## Matching a desired Fermi velocity among crystals of space group P-6m2

Among 10 crystals of space group P-6m2, the search looks for one whose Fermi velocity comes to 4.2 ×10⁵ m/s, give or take 0.1 ×10⁵ m/s, calculating candidates one by one with r2SCAN in VASP. All values refer to crystal structures that were relaxed beforehand with PBE.

The table below lists the mean atomic mass of each candidate, which is already known.

| candidate | mean atomic mass (u) |
|---|---|
| AgAu2Sb | 155.89 |
| ZrNbN2 | 53.04 |
| Zr2NCl | 57.98 |
| Hf2NCl | 101.61 |
| GdGaGe | 99.87 |
| TiNbN2 | 42.20 |
| WMoSb2 | 130.83 |
| Mn2PbSb | 109.71 |
| BaPtSb | 151.39 |
| CoCuAg2 | 84.55 |

In earlier calculations on crystals of space group P-6m2, a higher mean atomic mass has mostly been accompanied by a higher Fermi velocity, which gives the search a sensible direction. For GdGaGe, the first crystal tried, the result is 5.1 ×10⁵ m/s. That is too high, so the next candidate should have a lower mean atomic mass: CoCuAg2, with 84.55 u. It gives 6.5 ×10⁵ m/s. Contrary to the rule of thumb, CoCuAg2 lands further from the target, a reminder that the mean atomic mass does not tell the whole story. The search continues from here. Since the value is above the target, the search moves to a crystal with a lower mean atomic mass, namely ZrNbN2 (53.04 u), which gives 4.2 ×10⁵ m/s. This is within the tolerance of the target value, so this crystal is the answer.